Targeting a given mean nearest-neighbour distance within crystals of four elements

Which of 11 crystals of four elements has a mean nearest-neighbour distance of 2.3640 Å within 0.0300 Å? To answer this, the mean nearest-neighbour distance was calculated candidate by candidate using LDA in VASP 6.6.1.

The following table lists the known mean atomic mass of each candidate.

```
candidate    structure  mean atomic mass (u)
MgAg4Pt4Pb3       Pmm2                154.81
Li2S3N2O3           C2                 18.61
Na3Ta2SbO9       P-3m1                 46.44
La2AlFeO6       P4/mmm                 45.66
ZrHf2TiN4           Cm                 69.01
SrAl2SnO6          R32                 35.63
Ti3Co3Si2Ge        P-6                 49.91
ZrTi2Pb3O9          Cm                 63.50
Mn4CoIr3Si4         Pm                 80.64
LiAlPbAs2         Pmmm                 78.19
Li3Hg2SbO6        C2/m                 53.31
```

For crystals of four elements, earlier results indicate that the mean nearest-neighbour distance tends to be larger when the mean atomic mass is higher. This was used to select the next candidate. The calculation for ZrHf2TiN4, taken first, yields 2.1820 Å. The value lies below the target. Mn4CoIr3Si4, whose mean atomic mass is higher at 80.64 u, was calculated next and gives 2.3493 Å. This crystal is the one sought, and the search ends after two runs.